### Which of the crystals of space group P2_13 that contain germanium has the density we want

The task is to find, among 9 crystals of space group P2_13 that contain germanium, one with a density of 8.74 g/cm³, give or take 0.07 g/cm³. Candidates are calculated one by one with PBE in GPAW 26.7.0.

The candidates and their known values of mean atomic mass are these:

```
candidate,mean atomic mass (u)
PdGe,89.5
MoGe,84.3
MnGe,63.8
FeGe,64.2
BaPtGe,135.0
NiGe,65.7
PtGe,133.9
RuGe,86.8
CoGe,65.8
```

Among crystals of space group P2_13 that contain germanium, a higher mean atomic mass has usually gone hand in hand with a higher density. That pattern steers the search.

1. We start with FeGe, which gives 8.37 g/cm³.
2. That is too low, so the next candidate should have a higher mean atomic mass: NiGe, with 65.7 u. It gives 8.24 g/cm³.
3. The result for NiGe is further from the target than before, against the rule of thumb, which means the mean atomic mass does not tell the whole story. The search goes on regardless. Since the value is below the target, a crystal with a higher mean atomic mass comes next. CoGe, whose mean atomic mass is 65.8 u, yields 8.76 g/cm³.

That settles it: this is the crystal that meets the target of 8.74 g/cm³.